We seek the shear strain between [001] and [100] that brings the mean nearest-neighbour distance of NaLiCrO4 (Cmcm) to 1.8107 Å. The tolerance is 0.0009 Å. Calculations use PET-OMat-S in UPET. Calculations are available only at 0, +2.25, +4.5 and +6.75 %.

Run one uses +4.5 % and gives 1.8047 Å. The value lies below the target. A second run, at +6.75 %, gives 1.8007 Å and shows the direction.

The direction was wrong. So we turn back and run at +2.25 %. It gives 1.8091 Å. The value moved the right way but not far enough. Going on to 0 % gives 1.8137 Å. Between the neighbouring settings 0 % and +2.25 %, the result passes through the target of 1.8107 Å. Neither setting is within the tolerance. The nearest result is 1.8091 Å at +2.25 %. By linear interpolation, the target would be reached at about +1.5 %.